Using SIESTA 5.4.2 and AM05, the formation energy of 11 crystals of four elements is calculated candidate by candidate until one reaches −0.362 eV/atom within 0.080 eV/atom.

For each candidate, the volume per atom from earlier calculations is listed here.

```
candidate    structure  volume per atom (Å³)
Ta2SbPS2            Cm                 18.62
AlCd2AuTe4       I-42m                 32.05
InCuSeS            P-4                 23.02
Sr2ZrPbO6       P4/mmm                 14.83
Mg3ZnTe3Se         R3m                 30.61
Si2GeSnO8         Cmm2                  9.43
Tl2GeSnCl6          Pm                 29.36
KTiBiO4         P4/nmm                 14.06
Zr2InCuAu         Cmmm                 18.83
BaTi2PbO6       P4/mmm                 12.41
Al6Ni3Rh2Ru       Pmm2                 12.51
```

Earlier results for crystals of four elements show that those with a larger volume per atom mostly have a higher formation energy. This guides the choice of the next candidate.

To start, we take Si2GeSnO8, which gives −1.999 eV/atom. As the value falls short of the target, the next candidate should have a larger volume per atom. This is Zr2InCuAu, at 18.83 Å³, which gives −0.398 eV/atom. So Zr2InCuAu is the answer, with −0.398 eV/atom, found after two runs.